## Which of the films with (001) faces that contain oxygen has the wanted ionisation energy

This part records a search among 11 films with (001) faces that contain oxygen for an ionisation energy of 7.177 eV, within 0.100 eV. Each candidate was calculated on its own with PBEsol in GPAW. Here are the candidates with their mean nearest-neighbour distance, as found in earlier calculations:

| candidate | crystal structure | film | mean nearest-neighbour distance (Å) |
|---|---|---|---|
| BiVO4(001) | I4_1/a | 8.7 Å | 1.825 |
| TaAlO4(001) | – | 10 Å, O at the surface | 1.870 |
| BiAsO4(001) | I4_1/a | 5.8 Å | 1.830 |
| MgTa2O6(001) | P4_2/mnm | 13.8 Å | 1.928 |
| ZrTiO4(001) | C2/m | 7.2 Å | 1.925 |
| Sr2PdO3(001) | Immm | 6.4 Å | 2.200 |
| ZnO(001) | rock salt | 10.7 Å | 2.120 |
| Sn3Se2O4(001) | – | 8 Å, Se at the surface | 2.158 |
| GeO2(001) | rutile | 5.8 Å | 1.811 |
| SiO2(001) | P4_12_12 | 8.8 Å | 1.602 |
| LaTaO4(001) | P2_1/c | 11.5 Å | 1.990 |

Earlier results show that, among films with (001) faces that contain oxygen, a larger mean nearest-neighbour distance mostly goes with a lower ionisation energy. This guided which candidate I tried next.

1. For the first candidate, ZnO(001), I obtained 5.169 eV.
2. Too low. I picked TaAlO4(001) next, with a smaller mean nearest-neighbour distance of 1.870 Å, and obtained 6.825 eV.
3. A straight line through the last two results puts the target at a mean nearest-neighbour distance of about 1.817 Å. Of the candidates left, GeO2(001) comes nearest with 1.811 Å, and it gave 8.196 eV.
4. From a linear estimate through the last two results, the target lies near a mean nearest-neighbour distance of 1.855 Å. The closest remaining candidate is BiAsO4(001), at 1.830 Å. It gave 7.234 eV.

With this result within the tolerance, the search is over after four runs, and this is the crystal I was after.